Starting from 13 crystals of space group C2/m, candidates were calculated one by one with SevenNet-l3i5 in SevenNet to find one with a mean nearest-neighbour distance of 2.01 Å, within 0.03 Å. The following table lists the mean atomic mass of each candidate, which was known before any calculation.

| candidate | mean atomic mass (u) |
|---|---|
| HfTiGe2O8 | 41.6 |
| W2Mo5 | 121.1 |
| Nb2S5 | 49.4 |
| Ba2BiSbO6 | 70.1 |
| Ni2AsP | 55.8 |
| BaLaPd4As4 | 100.2 |
| MgBi2O6 | 59.8 |
| TiSn3Se4S4 | 70.7 |
| Ni2Cu2Ru | 69.1 |
| Ni5Pt | 81.4 |
| PtRu2 | 132.4 |
| TaNb2N3 | 68.1 |
| Cd5SeS4 | 76.9 |

Earlier results for crystals of space group C2/m showed that those with a higher mean atomic mass mostly had a larger mean nearest-neighbour distance. This guided the choice of candidates.

The first calculation, for Ni5Pt, gave a mean nearest-neighbour distance of 2.49 Å.

Being too high, this pointed to a crystal with a lower mean atomic mass. The choice was Nb2S5, with 49.4 u, and it gave 2.34 Å.

The result was above the target, and the next candidate was chosen with a lower mean atomic mass. This was HfTiGe2O8 (41.6 u), which gave 1.94 Å.

No crystal was found. Over three runs, the computed values, together with the search rule, narrowed the expected mean atomic mass to the range from 41.6 u to 49.4 u. No untried candidate lay in this range. The closest computed value was 1.94 Å, for HfTiGe2O8.